### Finding the biaxial strain in the (11-20) plane at which VInC2 (R3m) reaches a target volume per atom

The task is to bring the volume per atom of VInC2 (R3m) to 13.853 Å³, within 0.030 Å³, by changing the biaxial strain in the (11-20) plane. Each run is a PET-OMAD-S calculation in UPET 0.3.1. Only a fixed set of settings can be used. These are 0, +1.5, +3 and +4.5 %.

At 0 %, the first run gives 13.620 Å³. From physics we know that stretching a crystal usually gives it more volume. The current value is too low, so we move to +3 %. The result is 14.039 Å³. Fit a straight line to the last two points. It predicts the target at about +1.7 %. So we try +1.5 %, which gives 13.846 Å³. It is within the tolerance. So three runs were enough to reach the target.